Among 11 crystals of three elements, we seek one with a volume per atom of 8.41 Å³ (within 0.50 Å³). Candidates are calculated singly, with MACE-MPA-0 in MACE, until one meets this. The mean atomic mass of each candidate is known already. The values are these:

```
candidate,mean atomic mass (u)
Zr3SnO8 (Immm),43.4
SrHfO3 (Cmcm),62.8
MgBe3O4 (I-42m),14.4
CsPbI3 (cubic perovskite),144.2
DyMn2Si2 (I4/mmm),65.7
NiPdSi2 (P2_1),55.3
Ca4As2O (I4/mmm),46.6
WMo3O12 (P4),41.5
CsS2O6 (R-3m),32.6
GaIn3O6 (R-3),51.0
TiNbAl2 (Pmmm),48.7
```

For crystals of three elements, previous results indicate that the volume per atom is mostly larger where the mean atomic mass is higher. The search makes use of this when choosing the next crystal. The search begins with CsPbI3, for which the calculation gives 52.67 Å³. That is too high, so the next candidate is a crystal with a lower mean atomic mass: MgBe3O4, whose mean atomic mass is 14.4 u. It gives 8.19 Å³. That matches the target, 8.41 Å³, and the search ends here.